Among 14 crystals that contain gallium, I searched for one with a volume per atom of 23.58 Å³, within 0.70 Å³. The calculations used PBE in GPAW, one candidate per run.

For all candidates, the mean atomic mass is known beforehand:

```
candidate           mean atomic mass (u)
GaAlAs2 (C2)                          62
CrGa8W (C2/m)                         79
SrAl3Ga (I-4m2)                       48
Zn2GaCuS4 (I-42m)                     49
ZnGa2Te4 (Aem2)                      102
Ga7CCl12 (R-3)                        46
Ga2Fe9Ge (I4/mmm)                     60
GaTlBi2 (P4/mmm)                     173
AlGaNi2 (Heusler)                     54
Ga2TeSe (P4_2/mcm)                    87
Al2Ga (Immm)                          41
Ca2Ga3Ag3 (Pm)                        77
ScGaO3 (R3m)                          33
Al2GaSb3 (I-4m2)                      81
```

Among crystals that contain gallium, a higher mean atomic mass mostly goes with a larger volume per atom. That is what earlier results show. It guided my choice here.

1. ZnGa2Te4 came first. Its volume per atom is 31.50 Å³.
2. The result is above the target. I moved to a crystal with a lower mean atomic mass, Ga2Fe9Ge with 60 u. It comes out at 12.00 Å³.
3. The linear estimate from the last two results points to a mean atomic mass near 85 u. The closest remaining candidate is Ga2TeSe, with 87 u. Its result is 26.31 Å³.
4. A straight line through the last two points suggests a mean atomic mass of about 82 u. So I took Al2GaSb3, at 81 u, the closest remaining match. That gives 30.06 Å³.
5. With Al2GaSb3, the rule of thumb failed. Other factors besides mean atomic mass matter here. To bring the value down, GaAlAs2 is next, as its mean atomic mass is lower (62 u). The result is 23.78 Å³.

That settles it, after five runs in total.